Which of the films with (10-10) faces has the required ionisation energy

Problem: find one of 12 films with (10-10) faces with an ionisation energy of 5.596 eV, allowing 0.100 eV. Calculations use PBE in VASP, one candidate at a time. The band gap of each candidate is known from earlier calculations and is listed below.

```
candidate	crystal structure	film	band gap (eV)
LuF3(10-10)	P-3m1	13.4 Å	6.947
LiCl(10-10)	wurtzite	3.4 Å	5.999
ZnSe(10-10)	wurtzite	14.0 Å	1.538
CsCdBr3(10-10)	P6_3/mmc	13.7 Å	3.052
AgHF2(10-10)	R-3m	5.6 Å	1.042
MgTe(10-10)	–	7 Å, Te at the surface	1.513
InSb(10-10)	wurtzite	4.1 Å	1.078
InAs(10-10)	wurtzite	15.1 Å	0.347
Sc2InN3(10-10)	–	11 Å, N at the surface	0.307
SiC(10-10)	wurtzite	21.4 Å, H-capped	2.455
AlGa2In3N6(10-10)	P31m	10.1 Å	0.819
HgTe(10-10)	P3_221	11.0 Å	0.875
```

The choice is guided by a trend seen in earlier results for films with (10-10) faces: a larger band gap mostly comes with a higher ionisation energy.

The first candidate is AlGa2In3N6(10-10). Its ionisation energy comes out as 5.381 eV. The result is below target, so a larger band gap is called for. InSb(10-10) has 1.078 eV and comes out at 4.827 eV. InSb(10-10) does not follow the expected trend, and its result lies further from the target. Factors other than the band gap play a part. We continue. Since the result falls short, the next pick has a larger band gap: ZnSe(10-10) at 1.538 eV, yielding 5.694 eV. The condition is satisfied, and the search is complete after three runs.